The goal is the pressure that brings the mean nearest-neighbour distance of Mo2S3O3 (C2/m) to 2.032 Å, with a tolerance of 0.001 Å. The runs use PBEsol in VASP 6.6.1. We can run calculations only at 0, 2.5, 5 and 7.5 GPa.

Starting at 0 GPa, the calculation gives 2.047 Å.

Because pressure usually brings the atoms closer together, a result that is too high points to 2.5 GPa as the next setting. That run gives 2.041 Å.

Continuing in the same direction, we run at 5 GPa, which returns 2.032 Å.

The target of 2.032 Å is met within the tolerance, so no further run is needed.